## Finding the pressure that gives RbPbI2Br (P4/mmm) the minimum direct gap we want

Our goal here is a minimum direct gap of 1.15 eV for RbPbI2Br (P4/mmm), within 0.03 eV. We vary the pressure and calculate each setting with optB88-vdW in VASP 6.6.1. The geometry comes from another method: we relax each crystal structure with PBEsol before computing anything else. The runs are limited to 0, 1, 2, 3 and 4 GPa, and nothing in between.

At 0 GPa, our first calculation gives 1.31 eV. Starting at an end of the range, we get a value that is too high. That leaves one direction to search in. 1 GPa comes next and gives 1.14 eV.

We are within the tolerance now, so we can stop. In total it takes two runs. Reading between the runs, we'd reach exactly 1.15 eV at about 0.94 GPa.